At what thickness of a film with (001) faces does the electron affinity of AlN (rock salt) reach 1.357 eV, to within 0.004 eV? This question is addressed here by calculations with PBE in GPAW 26.7.0. Relaxation of the crystal structures was carried out in advance with PBEsol. The set of settings at which calculations were possible is limited to 4, 10.1, 16.2 and 22.2 Å.

The search begins at 22.2 Å, where the value obtained is 1.347 eV.
A value that is too low at an extreme setting leaves only one direction open. Accordingly, 16.2 Å was examined next, and it gave 1.356 eV.
This value meets the target of 1.357 eV within the tolerance, so no further runs are required.